## A screen of crystals that contain aluminium by minimum direct gap

Which of 12 crystals that contain aluminium has a minimum direct gap of 0.9 eV, within 0.1 eV? The minimum direct gap was calculated for one candidate at a time with rVV10 in VASP. The geometries were taken from an earlier relaxation performed with PBEsol. Each candidate is listed below together with its known mean atomic mass.

\begin{tabular}{lr}
\hline
candidate & mean atomic mass (u) \\
\hline
YAlInN3 (P3m1) & 45 \\
AlCuO2 (R-3m) & 31 \\
Al2GaBN4 (I-42m) & 24 \\
AlGaIn4P6 (Cm) & 62 \\
Al2O3 (R3m) & 20 \\
AlGaIn2P4 (I-4) & 56 \\
AlGa2N3 (Imm2) & 35 \\
Sc5AlN6 (P2/m) & 28 \\
Al2SbAs (P-4m2) & 63 \\
AlGaInN3 (P2\_1) & 42 \\
Al6SbAsP4 (Cm) & 40 \\
Sc3AlN4 (R-3m) & 27 \\
\hline
\end{tabular}

Among crystals that contain aluminium, a higher mean atomic mass has in earlier results mostly gone together with a smaller minimum direct gap, and the search makes use of this. For AlGaIn2P4, the first candidate, the calculated minimum direct gap is 1.4 eV. The value lies above the target. Al2SbAs, whose mean atomic mass is higher at 63 u, is therefore calculated next and gives 0.7 eV. The last two results define a straight line. It reaches the target at a mean atomic mass of about 61 u. Among those left, AlGaIn4P6 is closest, at 62 u, and gives 0.9 eV. This crystal meets the target within the tolerance and is the one sought.